A strain normal to the plane of 2.5 %, within 0.2 %, was sought for Al4CuRu (P4/nmm) by varying the biaxial strain in the (001) plane. All runs were performed with r2SCAN in the unnamed plane-wave code. No settings other than -2, -1, +1 and +2 % can be used in the calculations.

A first run was made at +1 % and gave −0.9 %. Because a crystal that is stretched in a plane usually gets thinner across it, a value that is too low indicates on which side the next setting should lie. Accordingly, −1 % was tried, with a result of 1.1 %. According to a straight line through the two latest results, the target lies at about −2.4 %. At −2 %, the nearest possible setting, 2.6 % was obtained. The value agrees with the target of 2.5 % within the tolerance, and the search was therefore stopped after three runs.